A search through crystals of space group F-43m for a specific Fermi velocity

Out of 13 crystals of space group F-43m, the goal is one with a Fermi velocity of 10.229 ×10⁵ m/s, within 0.300 ×10⁵ m/s. Candidates are calculated one after another with PBEsol in GPAW.

The mean nearest-neighbour distance of every candidate is available from previous calculations, listed below.

| candidate | mean nearest-neighbour distance (Å) |
|---|---|
| LiNiRhBi | 2.687 |
| LiMgPtSn | 2.780 |
| CaLiIn2 | 3.105 |
| Cu2AgSb | 2.760 |
| TiInFeCo | 2.587 |
| NbMnTlCo | 2.679 |
| MnFeCoGe | 2.445 |
| HfInFeCo | 2.662 |
| ZrInFeCo | 2.672 |
| InNiAgAu | 2.751 |
| Li2TlAu | 2.833 |
| BeCoNiGe | 2.377 |
| AlCoCuRh | 2.510 |

A rule of thumb from earlier work on crystals of space group F-43m: where the mean nearest-neighbour distance is larger, the Fermi velocity is mostly higher. This guides the choice here.

I started with NbMnTlCo, which gives 1.913 ×10⁵ m/s. To bring the value up, the next candidate needs a larger mean nearest-neighbour distance. That is Li2TlAu, with 2.833 Å, which gives 10.398 ×10⁵ m/s. So this crystal is the one, found after two runs.